Searching among crystals that contain bismuth for a crystal with a chosen effective hole mass

Among 12 crystals that contain bismuth, the aim is to find a crystal with an effective hole mass of 1.593 mₑ, within 0.060 mₑ. Each candidate is calculated in turn, using rev-vdW-DF2 in VASP 6.6.1.

The table below lists the band gap of each candidate, as known from earlier calculations.

```
candidate	structure	band gap (eV)
BiSbTe2Se	R3m	0.3
GeSnBi4S8	C2/m	0.5
AgBiP2Se6	R-3	1.1
Sc2BiBrO4	P4/mmm	2.2
GeSnBi4Te8	C2/m	0.4
AgBiHN	R3m	0.5
Bi4SeS3Cl4	Pm	1.7
Sn3Bi6Te11Se	Cm	0.4
Ca2Bi2Se5	P-3m1	0.8
ScGeBi3Te7	P3m1	0.7
LiBiNF	P3m1	1.5
Bi4Sb2Te3Se4S2	P-1	0.6
```

Earlier results for crystals that contain bismuth indicate that a larger band gap mostly goes with a larger effective hole mass, and the workflow uses this to choose among the candidates. The first candidate is AgBiHN, whose effective hole mass comes out as 0.612 mₑ. Since the result lies below the target, a crystal with a larger band gap is taken next: LiBiNF, at 1.5 eV, which gives 1.861 mₑ. A linear estimate based on the last two results points to a band gap of about 1.3 eV, so AgBiP2Se6, whose band gap of 1.1 eV is nearest among those left, is calculated next. It gives 1.580 mₑ. This crystal is therefore the one the search was looking for, and the search ends after three runs.